## Searching films with (001) faces for a target ionisation energy

Which of 12 films with (001) faces has an ionisation energy of 8.689 eV, within 0.100 eV? Candidates were calculated one after another with PBE0@PBE in GPAW 26.7.0. Prior to these calculations, all structures were relaxed with r2SCAN.

The band gap of each candidate, known from earlier calculations, is listed in the following table.

| candidate | crystal structure | film | band gap (eV) |
|---|---|---|---|
| SnO2(001) | P4_2/mnm | 4.8 Å | 2.8 |
| AgCl(001) | rock salt | 8.2 Å | 3.3 |
| C(001) | Ia-3 | 8.9 Å, H-capped | 3.9 |
| PbSe(001) | rock salt | 15.4 Å | 1.7 |
| MgO(001) | rock salt | 8.4 Å | 5.9 |
| BaSe(001) | rock salt | 16.7 Å | 3.5 |
| YNbO4(001) | P2/c | 10.5 Å | 6.3 |
| Ge(001) | diamond | 7.1 Å, H-capped | 3.1 |
| SiO2(001) | C2/c | 3.4 Å | 7.5 |
| ZnSi2SnO6(001) | C2/c | 7.7 Å | 5.0 |
| NaCl(001) | rock salt | 11.2 Å | 7.1 |
| KSbS2(001) | C2/c | 11.7 Å | 2.8 |

Earlier results for films with (001) faces show that those with a larger band gap mostly have a higher ionisation energy, and this trend guided the choice of candidates.

1. The first candidate, C(001), gives an ionisation energy of 4.401 eV.
2. Being too low, the value calls for a larger band gap. For SiO2(001), with 7.5 eV, the result is 10.131 eV.
3. From the last two results, a straight line meets the target at a band gap of roughly 6.6 eV. Among those left, YNbO4(001) is nearest with 6.3 eV, and its result is 8.758 eV.

This crystal is therefore the one sought, and the search ended after three runs.